## A target minimum direct gap among crystals that contain phosphorus

I look for a minimum direct gap of 1.92 eV, within 0.06 eV, among 11 crystals that contain phosphorus. The calculations are done with PBE in GPAW 26.7.0, one crystal at a time. For the structures I relied on a prior relaxation with PBEsol, a separate method from the one behind these numbers.

For every candidate the mean atomic mass is known in advance, as the following table shows.

| candidate | mean atomic mass (u) |
|---|---|
| GaInAsP (Pmn2_1) | 73 |
| AlB3PN3 (Cm) | 17 |
| AlInSbP (R3m) | 74 |
| AlGa2P3 (Imm2) | 43 |
| Ga4As3P (Pmm2) | 67 |
| Al2In4AsP5 (Pmm2) | 62 |
| AlPO4 (P3_221) | 20 |
| Ga5InAs2P4 (Cm) | 61 |
| Al2Ga4As5P (P3m1) | 62 |
| ZnGaPS (R3m) | 50 |
| Al2GaAsP2 (Imm2) | 43 |

Earlier results for crystals that contain phosphorus show that those with a higher mean atomic mass mostly have a smaller minimum direct gap. I use this to guide my choice.

My first choice is AlInSbP, with a result of 0.19 eV. Since the value lies below the target, I choose a crystal with a lower mean atomic mass. This is ZnGaPS (50 u), which gives 1.91 eV. The result lies within the tolerance of the target, which makes this the crystal I wanted.